This section finds, by mBJ calculations in VASP, the biaxial strain in the (0001) plane at which the band gap of Ti2ZnGeO6 (R3) comes within 0.020 eV of 1.375 eV. The calculations used structures previously relaxed with r2SCAN. Calculations are available only at -3, -2, -1 and 0 %.

An initial calculation at 0 % gives 1.753 eV. Run 1 was placed at a boundary setting and returned a value above the target. All remaining candidates lie on one side of it. The next run, at -1 %, returned 1.605 eV. A straight line through the last two runs reaches the target at about -2.6 %. The nearest available setting is -3 %, which gives 1.382 eV. This meets the target within the tolerance. No further runs were made.

All runs described above are listed below in the order in which they were carried out.

\begin{tabular}{lr}
\hline
strain (\%) & band gap (eV) \\
\hline
0 & 1.753 \\
-1 & 1.605 \\
-3 & 1.382 \\
\hline
\end{tabular}